Which of 12 crystals that contain caesium has a band gap of 3.860 eV, within 0.200 eV? The band gap is calculated with PBEsol in SIESTA, one candidate at a time. The structures come from an earlier relaxation with r2SCAN. For each candidate, the mean atomic mass is already available:

```
candidate      structure  mean atomic mass (u)
Cs4Te3Se3             P1                 115.1
Cs2ZrI3Br3           R3m                 108.6
Cs2InAuI6         P4/mmm                 133.9
Cs3KTi2Ag4Te8       Amm2                 110.3
Cs2AgBiI4Br2      I4/mmm                 125.0
Cs4TeSe5              Cm                 105.4
Cs2ZnBr4            Pnma                  93.0
CsKAl2F8           P-4m2                  31.5
Cs2AuBiI6         P4/mmm                 143.3
Cs2AgBiI5Br         I4mm                 129.7
CsNaNb2O6         P4/mmm                  43.8
Cs4CdAsP             R3m                 107.1
```

In crystals that contain caesium, as earlier results show, the band gap mostly falls as the mean atomic mass rises: a higher mean atomic mass goes with a smaller band gap. This guides the search.

Cs2AgBiI5Br is calculated first. The result is 0.821 eV. The value lies below the target, so the next candidate needs a lower mean atomic mass. Cs2ZnBr4, with 93.0 u, gives 3.953 eV. The result meets the target value 3.860 eV. This crystal is the one sought, found after two runs.